The target is a mean nearest-neighbour distance of 2.43 Å for Al2SeS (P3m1), with a tolerance of 0.01 Å. We vary the biaxial strain in the (0001) plane and compute each setting with PBE+D3(BJ) in VASP. Runs are possible only at 0, +1.5, +3 and +4.5 %, and the search therefore stays within this set.

The first run, at +3 %, gives 2.41 Å. So far the value is too low. We know that stretching a crystal usually moves its atoms apart. The next run therefore uses +4.5 % and returns 2.43 Å. With this result inside the tolerance around the target of 2.43 Å, the search concludes after two runs.